To find the biaxial strain in the (10-10) plane at which SiO2 (P6_222) has a density of 2.429 g/cm³ (within 0.005 g/cm³), I ran a series of PBE calculations with Quantum ESPRESSO. We can run the calculation at -2, -1, 0, +1 and +2 % and at no other setting.

At +2 %, the first result is 2.335 g/cm³. Because stretching a crystal usually lowers its density, a result that is too low points toward +1 %. Running that setting gives 2.357 g/cm³. A linear estimate from the last two results points to roughly -2.3 %. Running at -2 %, the nearest setting to that, gives 2.430 g/cm³. That is within the tolerance of the target, so the search stops here.